The search covers 10 crystals of three elements and looks for an effective hole mass of 0.134 mₑ, allowing 0.020 mₑ. Candidates are calculated singly with LDA, using SIESTA.

For each candidate, the band gap is known from previous calculations. The values are as follows.

\begin{tabular}{lr}
\hline
candidate & band gap (eV) \\
\hline
Al4GaN5 (R3m) & 2.860 \\
Cs2PdC2 (P-3m1) & 1.649 \\
LiInSe2 (Pna2\_1) & 1.693 \\
BiTeF (P6\_3mc) & 0.783 \\
SrPbSe2 (R-3m) & 1.440 \\
WMoS4 (Cm) & 0.713 \\
BaLiAs (P-6m2) & 0.563 \\
Li7NbO6 (R3) & 3.753 \\
ZrIN (Pmmn) & 1.041 \\
Cd4TeS3 (Cm) & 0.424 \\
\hline
\end{tabular}

In earlier results for crystals of three elements, crystals whose band gap is larger mostly have an effective hole mass that is larger, which serves as a guide for the selection.

The first candidate is Cs2PdC2, whose effective hole mass comes out as 0.571 mₑ.

This is too high, so the next candidate should have a smaller band gap. The choice is BaLiAs, whose band gap is 0.563 eV, and it gives 0.135 mₑ.

This crystal is therefore the one the search was looking for, and the search ends after two runs.